### Finding the strain along [001] under uniaxial stress that gives BaYFeCuO5 (P4mm) the volume per atom we want

Here is how I looked for the strain along [001] under uniaxial stress that brings the volume per atom of BaYFeCuO5 (P4mm) to 11.809 Å³, within 0.020 Å³. All runs used LDA in Quantum ESPRESSO 7.5. Runs are possible at -1.5, 0, +1.5 and +3 % and at no setting in between.

Starting at 0 %, the calculation gave 11.927 Å³. With the current value too high, and given that stretching a crystal usually gives it more volume, the sensible next step was -1.5 %. It produced 11.804 Å³. This lands close enough to the target of 11.809 Å³, and the search ended after two runs. Exactly 11.809 Å³ should lie at about -1.44 %, interpolating between the runs.